### Dependence of the mean nearest-neighbour distance of ZrHfN2O (Cm) on share of O replaced by S

The share of O replaced by S at which the mean nearest-neighbour distance of ZrHfN2O (Cm) reaches 2.225 Å, within 0.005 Å, is sought by calculations with MACE-MPA-0+D3(BJ) in MACE. The available settings are limited to 0, 33.3, 66.7 and 100 %.

The initial calculation is performed at 0 % and yields 2.127 Å.

The first run was made at one end of the available settings, and its value was too low. Only settings on one side remain, so 66.7 % was run next. It gave 2.185 Å.

The last step went the right way but not far enough, so 100 %, further on, is run next. It gives 2.224 Å.

The result is close enough to 2.225 Å, so the search is ended. In total, three runs were made.